# Density of Y4BiAsO4 (C2/m) as a function of strain along [010] under uniaxial stress

At which strain along [010] under uniaxial stress does the density of Y4BiAsO4 (C2/m) reach 6.07 g/cm³, to within 0.01 g/cm³? Calculations with MACE-MPA-0 in MACE answer this. Runs are possible only at -4.5, -3, -1.5 and 0 %.

The first run, at −3 %, gives 6.03 g/cm³.

So far the result is too low. It is known that stretching a crystal usually lowers its density. The search therefore moves to −4.5 %, which gives 6.07 g/cm³. This is close enough, and the search ends.